Sought is the strain along [010] under uniaxial stress at which MgZn2CdTe4 (Pmm2) has a minimum direct gap of 1.873 eV, within 0.010 eV. Calculations with GLLB-SC in GPAW 26.7.0 are used. Relaxation of the crystal structures had been carried out with PBE in advance. Runs are restricted to 0, +1.5, +3 and +4.5 %, and no other settings can be used.

At 0 %, a value of 1.949 eV is obtained.
With the end of the range already tried and found too high, the remaining settings all lay on one side. Of these, +3 % was chosen next. It gave 1.806 eV.
From a straight line through the last two results, the target is expected at about +1.6 %. The run at +1.5 %, the nearest possible, gives 1.877 eV.
Since the target is reached within the tolerance, the search is complete.